At which pressure does Ru (hcp) have a density of 12.16 g/cm³, within 0.02 g/cm³? This is determined with GFN1-xTB calculations in tblite. The answer must come from runs at 0, 2, 4 and 6 GPa, since these are the only settings that can be computed.

Starting at 0 GPa gives 11.94 g/cm³.
The current value is too low, and pressure raises the density. The search therefore moves to 2 GPa. The result there is 12.05 g/cm³.
From a straight line through the last two points, the target lies near 4.0 GPa. At 4 GPa, the nearest setting, the result is 12.15 g/cm³.
This is close enough to 12.16 g/cm³. The search is complete.